This search runs through 9 films with (001) faces to find an ionisation energy of 5.79 eV, allowing 0.05 eV. Calculations with r2SCAN in GPAW are done for one crystal at a time.

The table lists the mean nearest-neighbour distance of each candidate, taken from earlier calculations.

```
candidate,crystal structure,film,mean nearest-neighbour distance (Å)
CsK2I3(001),–,"12 Å, K at the surface",3.6706
BaS(001),rock salt,12.9 Å,3.1542
AgCl(001),rock salt,16.3 Å,2.7558
NaBF4(001),Cmcm,10.3 Å,1.5481
MgS(001),rock salt,7.8 Å,2.5540
AlGaS3(001),C2/m,13.5 Å,2.2691
MgC2(001),I4/mmm,16.9 Å,1.5672
CaC2(001),I4/mmm,6.3 Å,1.6792
ZnS(001),P4_2/mnm,3.8 Å,2.1943
```

In earlier results for films with (001) faces, the mean nearest-neighbour distance and the ionisation energy mostly move in opposite directions: a larger mean nearest-neighbour distance comes with a lower ionisation energy. The search uses this.

AlGaS3(001) is calculated first and gives an ionisation energy of 6.79 eV.

The result exceeds the target. The next candidate should have a larger mean nearest-neighbour distance, and AgCl(001), at 2.7558 Å, is chosen. It yields 5.71 eV.

A linear estimate places the target at a mean nearest-neighbour distance of about 2.7197 Å. Among those not yet calculated, MgS(001) comes closest with 2.5540 Å. It yields 5.81 eV.

This crystal is the one sought, and the search ends.